# Finding the strain along [1-100] under uniaxial stress that gives PtTe (R-3m) the Fermi velocity I want

The question is at which strain along [1-100] under uniaxial stress the Fermi velocity of PtTe (R-3m) reaches 7.812 ×10⁵ m/s, within 0.004 ×10⁵ m/s, and LDA calculations in SIESTA 5.4.2 are used to find it. The choice is restricted to 0, +1, +2 and +3 %, since those are the only settings at which runs can be made.

Starting at 0 %, the calculation yields 7.824 ×10⁵ m/s. The first run used the setting at the very end of the range, and its result was too high, so the search continued with the settings on the only side left, beginning with +2 %. It gave 7.778 ×10⁵ m/s. With the target bracketed by 0 % and +2 %, a run at +1 % between them comes out at 7.813 ×10⁵ m/s. This is close enough to the target of 7.812 ×10⁵ m/s, and the search ends after three runs.